# Finding the biaxial strain in the (001) plane that gives CeO2 (fluorite) a wanted minimum direct gap

The question here is which biaxial strain in the (001) plane gives CeO2 (fluorite) a minimum direct gap of 2.09 eV, within 0.01 eV. We calculate the minimum direct gap with PBEsol, using VASP 6.6.1. The calculations are possible at -1, -0.5, 0, +0.5 and +1 % and at no other setting.

We begin with a run at +0.5 %, which gives 2.02 eV.

This is too low, and one run does not show which way to move, so we make a second run at +1 %. It gives 1.99 eV.

A linear estimate from the last two points puts the target at about -0.67 %. The closest setting available is -0.5 %, and it yields 2.07 eV.

We fit a straight line to the last two runs and find the target at roughly -0.88 %. Running at -1 %, the nearest available setting, gives 2.09 eV.

This meets the target of 2.09 eV within the tolerance, and the search finishes after four runs.